A screen of crystals of space group P4_2/mnm for a chosen formation energy

The task is to find, among 16 crystals of space group P4_2/mnm, a crystal with a formation energy of -1.0397 eV/atom within 0.1000 eV/atom. We calculate one candidate after another with MACE-MPA-0, using MACE 0.3.16. The following table shows the mean nearest-neighbour distance of the candidates, which earlier calculations provide.

```json
[
  {"candidate": "V2Al", "mean nearest-neighbour distance (Å)": 2.471},
  {"candidate": "Ga3Co", "mean nearest-neighbour distance (Å)": 2.356},
  {"candidate": "HfO2", "mean nearest-neighbour distance (Å)": 2.097},
  {"candidate": "K2Zn6O7", "mean nearest-neighbour distance (Å)": 2.071},
  {"candidate": "Be3B2O6", "mean nearest-neighbour distance (Å)": 1.548},
  {"candidate": "TcO2", "mean nearest-neighbour distance (Å)": 1.945},
  {"candidate": "ZnO", "mean nearest-neighbour distance (Å)": 1.973},
  {"candidate": "MgO", "mean nearest-neighbour distance (Å)": 1.969},
  {"candidate": "Ta2Al", "mean nearest-neighbour distance (Å)": 2.665},
  {"candidate": "Ti2Sn3O10", "mean nearest-neighbour distance (Å)": 2.003},
  {"candidate": "Ga3Ir", "mean nearest-neighbour distance (Å)": 2.459},
  {"candidate": "Na3PtO2", "mean nearest-neighbour distance (Å)": 2.159},
  {"candidate": "WS2", "mean nearest-neighbour distance (Å)": 2.378},
  {"candidate": "MgBi2O6", "mean nearest-neighbour distance (Å)": 2.109},
  {"candidate": "SbO2", "mean nearest-neighbour distance (Å)": 2.151},
  {"candidate": "Rb3PtO2", "mean nearest-neighbour distance (Å)": 2.402}
]
```

To choose the next candidate, I rely on earlier results for crystals of space group P4_2/mnm: those with a larger mean nearest-neighbour distance mostly have a higher formation energy.

We start with Ga3Ir, whose formation energy comes out at -0.3688 eV/atom. To bring the result down, we look for a crystal with a smaller mean nearest-neighbour distance. Ga3Co, at 2.356 Å, gives -0.2758 eV/atom. For Ga3Co, the result departs from the target, which the rule of thumb does not predict. Other factors besides the mean nearest-neighbour distance play a role, so we continue. Since the last value is too high, the next candidate is SbO2, with a smaller mean nearest-neighbour distance of 2.151 Å. We obtain -1.3973 eV/atom. A linear estimate from the last two results points to a mean nearest-neighbour distance of about 2.216 Å. Na3PtO2 comes closest among those left, with 2.159 Å, and gives -1.1085 eV/atom. The search stops here, after four runs, because this crystal meets the target closely enough.